Using HSE06@PBE in GPAW, we calculate the band gap of one candidate at a time, looking among 8 crystals of space group P-62m for one that gives 2.175 eV within 0.020 eV. Before these calculations, the crystal structures had been relaxed with a different method, r2SCAN. For every candidate, the mean atomic mass is already known. The table lists it.

```
candidate  mean atomic mass (u)
K5NaS3                     35.0
K5NaSe3                    50.6
Y3CF5                      41.5
K5NaTe3                    66.8
Na5AgTe3                   67.3
Ca2PH3O6                   17.5
Rb5NaSe3                   76.4
Rb5AgTe3                  102.0
```

Earlier results tell us something helpful about crystals of space group P-62m: those with a higher mean atomic mass mostly have a smaller band gap. We let this guide the search. Starting with K5NaS3, we get a band gap of 2.342 eV. To bring the value down toward the target, we try Y3CF5, with a higher mean atomic mass of 41.5 u. The result is 2.187 eV. We are now close enough to the target of 2.175 eV, and this crystal is the one we wanted.